I look for a Young's modulus of 330 GPa, within 2 GPa, among 10 crystals of space group Pmmm. The calculations are done with rigid-ion Morse in LAMMPS, one crystal at a time.

I start from the mean nearest-neighbour distance of the candidates, which is known from earlier calculations:

```
candidate,mean nearest-neighbour distance (Å)
Zr3GeO8,2.0084
Si3SnO8,1.8245
TiSiO4,1.8595
GeSnO4,1.9356
TiGeO4,1.9125
ZrSiGeSnO8,1.9108
ZrGeO4,1.9564
BaSrZrSnO6,2.2259
TiSnO4,1.9839
ZrSiGe2O8,1.8762
```

Among crystals of space group Pmmm, a larger mean nearest-neighbour distance has mostly gone with a lower Young's modulus in earlier results, so I let that steer the search. Starting with TiGeO4, I get 367 GPa. Since the value lies above the target, I choose a crystal with a larger mean nearest-neighbour distance. This is Zr3GeO8 (2.0084 Å), which gives 292 GPa. From a linear estimate based on the last two results, the target should lie near a mean nearest-neighbour distance of 1.9598 Å. The closest remaining candidate is ZrGeO4 (1.9564 Å). It gives 318 GPa. A straight line through the last two results puts the target at a mean nearest-neighbour distance of about 1.9324 Å. Of the crystals left, GeSnO4 comes nearest, at 1.9356 Å, and it gives 331 GPa. The result lies within the tolerance of the target, which makes this the crystal I wanted.